The question is which biaxial strain in the (100) plane brings the density of states near the Fermi level of BaMn2As2 (I4/mmm) to 0.189 states/eV per atom, within 0.003 states/eV per atom. Calculations with PBEsol in VASP answer it. The available settings are -2, -1, 0, +1 and +2 %. No others can be run.

The search starts at -1 %. The result is 0.238 states/eV per atom. The result lies above the target. With one point, the trend is unknown. The next run, at -2 %, gives 0.271 states/eV per atom. That step led away from the target. A run on the other side, at 0 %, gives 0.215 states/eV per atom.

Fitting a straight line to the last two points puts the target at about +0.9 %. The run at +1 %, the nearest option, gives 0.198 states/eV per atom. The last step went the right way, but not far enough. The next run goes further, to +2 %. It gives 0.190 states/eV per atom. This is close enough to 0.189 states/eV per atom. The search is complete.